This entry searches 13 crystals of the Cu3Au type for one whose transverse speed of sound is 1.727 km/s to within 0.070 km/s. Candidates are calculated one after another with MACE-MPA-0, using MACE.

For each candidate, the table gives the mean atomic mass, which is known in advance.

| candidate | mean atomic mass (u) |
|---|---|
| FeCu3 | 61.62 |
| HfAl3 | 64.86 |
| ScIn3 | 97.35 |
| PdMo3 | 98.57 |
| Pt3Sn | 175.99 |
| YZr3 | 90.64 |
| Fe3Pt | 90.65 |
| Co3Tc | 68.45 |
| YAl3 | 42.46 |
| La3Sn | 133.86 |
| TaRh3 | 122.42 |
| Ti3Au | 85.14 |
| LuAl3 | 63.98 |

Among crystals of the Cu3Au type, a higher mean atomic mass has generally gone together with a lower transverse speed of sound in earlier results, which helps to decide which candidate to try.

1. The calculation for YAl3, the first candidate, yields a transverse speed of sound of 4.081 km/s.
2. The value is too high, which points to a higher mean atomic mass. The next choice, La3Sn at 133.86 u, yields 1.840 km/s.
3. As the result is too high, the search moves to a higher mean atomic mass and takes Pt3Sn (175.99 u), which comes out at 1.690 km/s.

This meets the target of 1.727 km/s within the tolerance, so this crystal is the match, after three runs.